Search among 9 crystals of three elements for a density of 13.5 g/cm³, tolerance 0.3 g/cm³. Method: SOGGA11 in VASP, one candidate per run.

The table lists the known mean atomic mass of each candidate.

```
candidate  structure  mean atomic mass (u)
Ta3MoN4        P-6m2                    87
Ga4AsP3        P-43m                    56
ScGaN2        P4/nmm                    36
Sr2TiO4       I4/mmm                    41
CoPtO2          R-3m                    72
Mg3BN3        P4/mmm                    18
GaCuO2          R-3m                    41
ZnSnAs2        I-42d                    83
Cu3BiS4        P-43m                    66
```

Earlier results on crystals of three elements are used here. In that group, the density is mostly higher where the mean atomic mass is higher.

First candidate: Ga4AsP3. Its density is 4.4 g/cm³. The value falls short. A crystal with a higher mean atomic mass should help. Ta3MoN4, at 87 u, gives 13.6 g/cm³. This is the crystal that was looked for. The search ends after two runs.